We want to find the pressure at which NaS (P-62m) has a lattice parameter c of 5.27 Å, allowing 0.01 Å either way. Each run is a calculation with PBE+D3 in Quantum ESPRESSO. Runs are available at 0, 0.5, 1 and 2 GPa and at no other settings.

To begin, we try 0 GPa. The result is 5.33 Å.

The result is too high, and pressure usually shortens the lattice parameters. Following that, we choose 0.5 GPa for the next run and obtain 5.29 Å.

We are closer but not there yet. A run further on, at 1 GPa, gives 5.26 Å.

This result is close enough to the target, so the search stops after three runs.

For reference, here are all the runs from this section, in the order they were carried out.

| pressure (GPa) | c (Å) |
|---|---|
| 0 | 5.33 |
| 0.5 | 5.29 |
| 1 | 5.26 |